**TiO2 (C2/m) and strain along [010] under uniaxial stress: a step-by-step search for a wanted uniaxial stress**

This search asks which strain along [010] under uniaxial stress gives TiO2 (C2/m) a uniaxial stress of -4.66 GPa, with a tolerance of 0.50 GPa. The answer comes from a series of calculations with PET-OMAD-S in UPET 0.3.1. Only -2, -1, +1 and +2 % are available as settings for the runs, and any answer must be chosen from among them.

At -1 %, the starting point of the search, the result is -2.36 GPa. Since the result so far is too high and since more stretching needs more tensile stress, the sensible next step is -2 %. Running it gives -4.73 GPa.

This is close enough to -4.66 GPa to count as a match, so no further runs are needed. In total we made two runs. Between the runs, the value would pass through exactly -4.66 GPa at about -1.97 %, according to interpolation.